Search for a target minimum direct gap among crystals of four elements

From a set of 12 crystals of four elements, a crystal with a minimum direct gap of 6.541 eV, within 0.200 eV, is to be found. For this, evGW0@r2SCAN calculations in VASP are carried out on one candidate after another. The underlying structures are those obtained from an earlier relaxation with r2SCAN.

The mean atomic mass is already known for each candidate and is listed in the following table.

| candidate | mean atomic mass (u) |
|---|---|
| LaYSc2O6 (P4/mmm) | 41 |
| Zn2BeSeS2 (P3m1) | 47 |
| MgSnPbS3 (P3m1) | 74 |
| GaAg2BiS4 (I-42m) | 78 |
| CaZnC2O6 (R-3) | 23 |
| AlGa4In3N8 (Pm) | 48 |
| K2Mg2SbP (P4mm) | 47 |
| AgHgSI (Pmma) | 117 |
| Zn2Si2As3P (C2) | 55 |
| Ca3HfSnO7 (I4mm) | 44 |
| BaCaSn2O6 (P4/mmm) | 51 |
| MgAg2SnS4 (Ama2) | 61 |

In earlier results for crystals of four elements, the mean atomic masses and minimum direct gaps mostly move in opposite directions: a higher mean atomic mass goes with a smaller minimum direct gap. The search draws on this. The first candidate is K2Mg2SbP, with a calculated minimum direct gap of 2.344 eV. Since the value falls short of the target, the next candidate should have a lower mean atomic mass. The calculation for LaYSc2O6, whose mean atomic mass is 41 u, gives 4.029 eV. A linear estimate through the last two points indicates a mean atomic mass of about 32 u for the target. The remaining candidate nearest to this is CaZnC2O6, at 23 u, which gives 8.769 eV. This concludes the search without a suitable crystal. The computed values, read together with the search rule, indicate that the wanted mean atomic mass lies between 23 u and 41 u. The list of untried candidates contains none in that range. The nearest result was 8.769 eV, found for CaZnC2O6.